Among 11 films that contain rubidium, we look for an electron affinity of 3.16 eV within 0.10 eV, computing each candidate with PBEsol in GPAW.

We take the mean nearest-neighbour distance of each candidate from earlier calculations and collect it in the table below.

```
candidate       crystal structure                     film  mean nearest-neighbour distance (Å)
RbLiSe(100)                P4/nmm                   16.0 Å                               2.8299
RbK2Cl3(010)                 Immm                    6.4 Å                               3.1145
RbLaS2(11-20)                R-3m                    8.5 Å                               2.8748
Rb2Na3I5(110)                   –  11 Å, Rb at the surface                               3.2012
Rb2IBr(110)                P4/mmm                   10.6 Å                               3.4663
Rb2Se3(110)                Cmc2_1                   18.7 Å                               2.7904
RbGeCl3(100)               P2_1/m                   16.4 Å                               2.5189
RbBSe3(001)                P2_1/c                    5.9 Å                               2.2737
RbAg2Br3(001)                   –  10 Å, Ag at the surface                               2.9209
Rb2TiCl6(111)               Fm-3m                   17.1 Å                               2.5829
RbZnBr3(10-10)           P6_3/mmc                    6.4 Å                               2.7515
```

Among films that contain rubidium, a larger mean nearest-neighbour distance has mostly gone together with a smaller electron affinity in earlier results, and the search makes use of this.

The first candidate is RbZnBr3(10-10), and its electron affinity comes out as 2.24 eV.

Since the result is too low, we go to a smaller mean nearest-neighbour distance: RbGeCl3(100), at 2.5189 Å, gives 2.17 eV.

Against the rule of thumb, RbGeCl3(100) takes us further from the target, so the mean nearest-neighbour distance alone does not decide. The search goes on. To raise the result, we pick RbBSe3(001), whose mean nearest-neighbour distance is smaller at 2.2737 Å. The calculation gives 3.10 eV.

This crystal is the one the search looks for, and the search ends after three runs.